To find at which biaxial strain in the (001) plane the density of ZrNbMo2N4 (P2/m) comes to 8.233 g/cm³, within 0.020 g/cm³, we ran calculations with PET-OMat-S in UPET. Runs are possible at -1.5, -0.75, 0, +0.75 and +1.5 % and at no other setting.

The first run, at +0.75 %, gives 8.156 g/cm³. With the result too low, the choice of the next setting follows from the fact that stretching a crystal usually lowers its density. Running −0.75 % gives 8.329 g/cm³. From the last two runs, a linear estimate places the target near +0.08 %. The run at 0 %, the nearest available setting, gives 8.240 g/cm³. That result is close enough to 8.233 g/cm³, and the search stops.